Screening crystals of space group I4/mmm for a chosen value of the bulk modulus

The question here is which of 8 crystals of space group I4/mmm has a bulk modulus of 239 GPa, within 7 GPa. The bulk modulus is calculated for one candidate at a time with PET-OMAD-S in UPET 0.3.1. The table below lists the mean nearest-neighbour distance of each candidate, taken from earlier calculations.

```
candidate  mean nearest-neighbour distance (Å)
ZrFe2Si2                                2.3606
Zr2Hf2CN3                               2.2636
Hf2Cd                                   3.0450
Ta4VC5                                  2.1478
V2In                                    2.6086
SrAg2Ge2                                2.7088
Ti2Nb2C3N                               2.1637
LaRu2As2                                2.5941
```

For crystals of space group I4/mmm, earlier results indicate that a larger mean nearest-neighbour distance usually comes with a lower bulk modulus. The search uses this as a guide.

With SrAg2Ge2 as the first candidate, the result is 67 GPa. The result is too low, so the next candidate should have a smaller mean nearest-neighbour distance: Ta4VC5, at 2.1478 Å, which gives 299 GPa. Drawing a straight line through the last two results places the target near a mean nearest-neighbour distance of 2.2929 Å. The closest remaining candidate is Zr2Hf2CN3, with 2.2636 Å, which yields 243 GPa. This crystal is therefore the one that was sought.